Using MACE 0.3.16 with MACE-MPA-0, runs at several settings were made to find the strain along [001] under uniaxial stress at which the volume per atom of Ti3VO8 (P-4m2) is 11.76 Å³, within 0.01 Å³. Only the settings -3, -1.5, 0, +1.5 and +3 % were available for the runs.

Starting at -3 %, the calculation returns 11.58 Å³. It is known that stretching a crystal usually gives it more volume. As the current value was too low, this pointed towards 0 %, and that run returned 11.73 Å³. The last step went in the right direction but not far enough, so the next run was made further on at +3 %, which gives 11.86 Å³. As the target is somewhere between the results at 0 % and +3 %, a run at +1.5 %, between the two, was made next, and the result is 11.80 Å³. Neither 0 % nor +1.5 % meets the tolerance, although the target of 11.76 Å³ lies between their results and the two settings are neighbours. The closest result is 11.73 Å³, from 0 %. Drawing a straight line between both results gives about +0.6 % for the target.